Task: among 9 crystals of space group C2/m, locate one whose Fermi velocity lies within 0.3 ×10⁵ m/s of 1.6 ×10⁵ m/s. Each candidate gets its own WC calculation in FLEUR MaX-R8.1. Before these calculations, another method, PBEsol, relaxes the crystal structures. The mean atomic mass is already known for every candidate:

<table>
<tr><th>candidate</th><th>mean atomic mass (u)</th></tr>
<tr><td>Ni2PdPt</td><td>104.72</td></tr>
<tr><td>Hg3Sn</td><td>180.12</td></tr>
<tr><td>InAg</td><td>111.34</td></tr>
<tr><td>Ti2SiGe</td><td>49.11</td></tr>
<tr><td>Co2PdPt</td><td>104.84</td></tr>
<tr><td>LiNiO2</td><td>24.41</td></tr>
<tr><td>Fe2PdPt</td><td>103.30</td></tr>
<tr><td>FeAu3</td><td>161.69</td></tr>
<tr><td>NiCu2Pt</td><td>95.22</td></tr>
</table>

For crystals of space group C2/m, earlier results link a higher mean atomic mass to a higher Fermi velocity in most cases. That guides which candidate comes next.

1. We begin the search at Fe2PdPt, which yields 3.6 ×10⁵ m/s.
2. We need a lower value and turn to Ti2SiGe, with a lower mean atomic mass of 49.11 u. It returns 3.6 ×10⁵ m/s.
3. Since the value is too high, we try LiNiO2, which has a lower mean atomic mass (24.41 u). Result: 1.5 ×10⁵ m/s.

The result meets the target of 1.6 ×10⁵ m/s, so this crystal is the answer.